This section looks for the biaxial strain in the (0001) plane that brings the density of MoSeS (P-6m2) to 6.218 g/cm³ within 0.010 g/cm³. Each run is a PET-OMat-S+D3(BJ) calculation in UPET. Calculations are limited to this set: -2.25, -1.5, -0.75 and 0 %.

The first setting is 0 %, which gives 6.176 g/cm³.

It helps to remember that stretching a crystal usually lowers its density. Our value is too low, so -1.5 % is the next setting on the right side, and it gives 6.321 g/cm³.

From the last two runs, a linear estimate puts the target at roughly -0.43 %. We run at -0.75 %, as close as we can get, and obtain 6.248 g/cm³.

No available setting hits the target. The settings -0.75 % and 0 % are neighbours, and 6.218 g/cm³ falls between their results without either coming close enough. The best we have is -0.75 %, which gives 6.248 g/cm³. Interpolating linearly between them, the target would be reached at about -0.44 %.